Target transverse speed of sound among crystals of space group Pm-3m

The question is which of 9 crystals of space group Pm-3m has a transverse speed of sound of 1.7 km/s, within 0.1 km/s. The transverse speed of sound is calculated for one candidate at a time with SevenNet-0 in SevenNet 0.13.0.

The mean nearest-neighbour distance of each candidate, known from earlier calculations, is listed in the table below.

| candidate | mean nearest-neighbour distance (Å) |
|---|---|
| Sc3TiN4 | 2.2241 |
| Sr3InO | 2.8224 |
| Ba3InO | 3.0016 |
| Ca3PF3 | 2.6663 |
| TaMo3C4 | 2.2038 |
| SrPb3O4 | 2.6276 |
| Ga3InSb4 | 2.9502 |
| Ca3InO | 2.6357 |
| HfTa3C4 | 2.2574 |

Previous calculations on crystals of space group Pm-3m mostly show a lower transverse speed of sound for those with a larger mean nearest-neighbour distance. The search was guided accordingly. SrPb3O4 is calculated first, and its transverse speed of sound comes out as 2.0 km/s. Too high a value is found, so the search moves to a larger mean nearest-neighbour distance. For Ca3PF3, with 2.6663 Å, 3.7 km/s is obtained. Against the rule of thumb, Ca3PF3 led further from the target, which shows that more than the mean nearest-neighbour distance matters. The search is continued nonetheless. Since the value is too high, a larger mean nearest-neighbour distance is looked for. Ba3InO (3.0016 Å) is chosen and gives 1.7 km/s. The search is complete at this point. The crystal sought is this one, found after three runs.